**Matching a target volume per atom across crystals of space group P4/mmm**

For 8 crystals of space group P4/mmm, SevenNet-l3i5 calculations in SevenNet determine the volume per atom one crystal at a time until one matches 13.3 Å³ within 0.6 Å³.

The following table gives the known mean atomic mass for all candidates.

```
candidate  mean atomic mass (u)
Sr2TiVO6                     37
V2MnFe                       53
NaBi                        116
Ba2NbAlO6                    49
Sr2TaFeO6                    51
Sr2RuBiO6                    58
NaCuF2                       31
NaSb                         72
```

For crystals of space group P4/mmm, earlier results link a higher mean atomic mass to a larger volume per atom in most cases, and the choice of the next candidate follows this trend.

1. We start with NaCuF2, whose volume per atom comes out as 12.1 Å³.
2. The result falls short of the target. We pick Sr2TiVO6, with a higher mean atomic mass of 37 u, and obtain 12.1 Å³.
3. Too low, so we choose Sr2TaFeO6, whose mean atomic mass is higher at 51 u. Its result is 13.1 Å³.

With this result inside the tolerance, the search is complete.